At which share of Ta replaced by W does the volume per atom of TaB2 (P6/mmm) reach 8.789 Å³, within 0.030 Å³? We answer this with calculations using PBEsol in VASP 6.6.1. The available settings are 0, 33.3, 66.7 and 100 %, and runs can only be done at these values.

For a start, we try 0 %, which gives 9.052 Å³. Here is what we know so far: the first run used the end of the range, and its value is too high. The remaining settings all lie on one side of it. Trying 66.7 % next, we get 8.846 Å³. A straight line through the last two runs reaches the target at about 85 %. The nearest setting available is 100 %, and it gives 8.693 Å³. The settings 66.7 % and 100 % are neighbours, and the target of 8.789 Å³ lies between their results, but neither result is within the tolerance. The closest is 66.7 %, with 8.846 Å³. A straight line between the two results reaches the target at about 79 %.